Search for a specified lattice parameter a in crystals of space group Im-3

Using PBE in VASP, we calculate the lattice parameter a of 12 crystals of space group Im-3 one by one until a value of 9.17 Å, within 0.09 Å, is found.

Below, each candidate is listed with its known mean atomic mass.

```
candidate    mean atomic mass (u)
LaMn4Bi12                  168.61
NdV4Si12                    40.30
V4Mn3PbO12                  38.39
SrCu3Ru4O12                 43.73
NdFe4Sb12                  107.57
PrFe4P12                    43.29
NdCo4P12                    44.22
YMn4As12                    71.04
Al12Mo                      32.29
LaRu4Sb12                  117.90
Dy12Mn6Al                  121.40
KCr4Sb12                   100.48
```

For crystals of space group Im-3, earlier results indicate that the lattice parameter a is mostly larger where the mean atomic mass is higher. This trend guides the search. As the first candidate, V4Mn3PbO12 has a lattice parameter a of 7.49 Å. To raise the result, we select LaRu4Sb12, with a higher mean atomic mass of 117.90 u. Its value is 9.38 Å. A straight line through the last two results puts the target at a mean atomic mass of about 109.07 u. Of the remaining candidates, NdFe4Sb12 comes nearest (107.57 u), and it gives 9.18 Å. It is the crystal that was looked for, and the search ends here.